Our aim was to locate the biaxial strain in the (001) plane at which Sn (I4_1/amd) has a density of 6.852 g/cm³, allowing a deviation of 0.010 g/cm³, and we did this through a series of PBE calculations in VASP 6.6.1. Our runs are restricted to -1, 0, +1 and +2 %, which means any answer must come from among these points.

The search opened with a run at 0 %, which gave 6.941 g/cm³.

Since stretching a crystal usually lowers its density, and the value found so far was too high, the search shifted to +2 %, where the result was 6.765 g/cm³.

Drawing a straight line through the two most recent results puts the target near +1.0 %. We therefore chose +1 %, which is as close as the settings allow, and found 6.851 g/cm³.

Since this is within the tolerance, the search was complete.